We want to find the share of Sc replaced by Al at which ScN (rock salt) has a transverse speed of sound of 6.723 km/s, allowing a tolerance of 0.070 km/s. The calculations use PBEsol in VASP 6.6.1. We were able to run the calculations at 0, 50, 75 and 100 %, and at no other settings.

A first calculation at 50 % gives a value of 6.526 km/s. Because the value lies below the target and the direction is not yet known, we add a run at 100 %. It yields 7.460 km/s. Since the results at 50 % and 100 % bracket the target, we try 75 %, which lies in between, and obtain 6.888 km/s. The target of 6.723 km/s lies between the results for 50 % and 75 %. These are neighbouring settings, and neither is within the tolerance, so the search stops without a match. Of the two, 75 % is closer, at 6.888 km/s. Drawing a straight line between the results, the target would be reached at about 64 %.